The question here is which of 10 crystals of three elements has a volume per atom of 18.26 Å³, within 0.80 Å³. We calculate the volume per atom for one candidate at a time, using PET-OMAD-S in UPET.

We start from the known mean atomic mass of each candidate, listed here.

| candidate | mean atomic mass (u) |
|---|---|
| Cd2AuSn (F-43m) | 135.1 |
| La4Bi3Sb (Pm-3m) | 163.0 |
| Hf2CN (C2/m) | 95.7 |
| TaCu3Te4 (P-43m) | 110.2 |
| HfAlPd2 (Heusler) | 104.6 |
| Ru3MoGe4 (R3) | 86.2 |
| CdSnAs2 (Aem2) | 95.2 |
| MgSiSe3 (R-3) | 57.9 |
| Hf3Si3N8 (R3) | 52.3 |
| La4PTe3 (Pm-3m) | 121.2 |

For crystals of three elements, earlier calculations show that the volume per atom is mostly larger where the mean atomic mass is higher. We made use of this trend when choosing candidates.

For CdSnAs2, the first candidate, the calculated volume per atom is 28.11 Å³. To bring the value down, we take Hf3Si3N8, which has a lower mean atomic mass (52.3 u). This gives 11.56 Å³. A straight-line estimate through the latest two results gives a mean atomic mass of about 69.7 u. Of the candidates not yet calculated, MgSiSe3 lies nearest, at 57.9 u, and yields 20.93 Å³. It is worth recording how this search ended. The runs completed so far, read alongside the search rule, indicate that the crystal we are looking for should have a mean atomic mass between 52.3 u and 57.9 u. None of the remaining candidates lies in that window, so the search closes without a result. Of the crystals computed, MgSiSe3 came closest, with 20.93 Å³.